This memo sets out a search among 10 crystals that contain zinc for a longitudinal speed of sound of 3.318 km/s within 0.100 km/s, calculating one candidate at a time with MACE-MPA-0+D3(BJ) in MACE. Earlier calculations give the following values of mean nearest-neighbour distance for the candidates.

```
candidate     structure  mean nearest-neighbour distance (Å)
Zn3Be2O5           Imm2                                 1.77
MgZn4Cd3O8         P3m1                                 2.01
MgZnSiGeO6           Cc                                 1.76
MgZnCd2Te4           Cm                                 2.74
CaZn3O4            Pmm2                                 2.02
ZnHgS2              R3m                                 2.39
ZnHg4Te5          I-4m2                                 2.79
MgZnFeH6          F-43m                                 1.70
MgZnSnO4         Pmc2_1                                 1.97
ScZn2Al2InO8       C2/m                                 1.98
```

Earlier results for crystals that contain zinc show that those with a larger mean nearest-neighbour distance mostly have a lower longitudinal speed of sound. This guides the choice of candidates.

The first calculation, for MgZnSnO4, yields 5.329 km/s. Being too high, this points towards a larger mean nearest-neighbour distance. The candidate ZnHgS2, with a mean nearest-neighbour distance of 2.39 Å, gives 3.905 km/s. The value exceeds the target. We therefore moved to MgZnCd2Te4, whose mean nearest-neighbour distance is larger at 2.74 Å, and obtained 3.366 km/s. This crystal fits the target, and the search stops here.